**Finding the biaxial strain in the (111) plane at which AlRu (CsCl type) reaches a target in-plane stress**

In this protocol the biaxial strain in the (111) plane is varied until the in-plane stress of AlRu (CsCl type), calculated with AM05 in Quantum ESPRESSO 7.5, matches 6.916 GPa within 0.700 GPa. Only the settings -1.5, -0.75, +0.75 and +1.5 % are admissible in the runs, which means that the search proceeds over these values alone.

A first calculation at +0.75 % gives a value of 3.354 GPa.

As the current result is too low and more stretching needs more tensile stress, the search continues on the side this indicates, with +1.5 %. That run gives 6.512 GPa. With this value inside the tolerance, the search is complete after two runs.